The question is at what pressure the transverse speed of sound of CsBr (CsCl type) equals 1.68 km/s, give or take 0.03 km/s. Each run is a PBEsol calculation in VASP 6.6.1. The choice is limited to 0, 2, 4 and 8 GPa. Settings in between can't be run.

A first run at 0 GPa comes out at 1.44 km/s. We started at the end of the range, and the result came out too low. That leaves settings on one side only. Next is 4 GPa, which gives 1.80 km/s. A linear estimate from the last two points puts the target near 2.7 GPa. We run the closest available setting, 2 GPa, and get 1.67 km/s. Close enough to the target of 1.68 km/s. The search ends after three runs.